**Locating a target band gap among crystals of 5 elements**

The search is for a crystal among 13 crystals of 5 elements whose band gap is 0.59 eV, within 0.09 eV. Candidates are calculated one at a time with PBE in GPAW. The geometries come from an earlier relaxation with LDA.

The mean atomic mass of each candidate is already known and is listed below.

| candidate | structure | mean atomic mass (u) |
|---|---|---|
| Li6Zn2Ir6GeSn | Fmm2 | 95 |
| Ca2ZrTiS2O4 | I4mm | 35 |
| Zn8Cd2Te5Se4S | Pm | 87 |
| Li6Zn2Pt6GeSn | Fmm2 | 96 |
| Zn5CdTeSe3S2 | Cm | 72 |
| Ga4Fe2WMoGe4 | I-42m | 80 |
| NaLiTaNbO6 | R3 | 40 |
| Zn8Cd2Te3Se4S3 | Pm | 77 |
| Cs2TiI2BrCl3 | Cm | 84 |
| AgAuHgSiS4 | I-4 | 83 |
| Zn5CdTe2Se3S | Cm | 80 |
| Y6GaPbBC | P4mm | 83 |
| Sc2ZrHfIn2Co4 | Amm2 | 82 |

Previous results for crystals of 5 elements show mean atomic mass and band gap mostly moving in opposite directions, those with a higher mean atomic mass having a smaller band gap. This guides the selection.

1. The calculation for the first candidate, Li6Zn2Pt6GeSn, yields 0.00 eV.
2. Since the value is too low, Cs2TiI2BrCl3 is chosen next for its lower mean atomic mass of 84 u. It yields 0.64 eV.

It is thus the crystal that was looked for.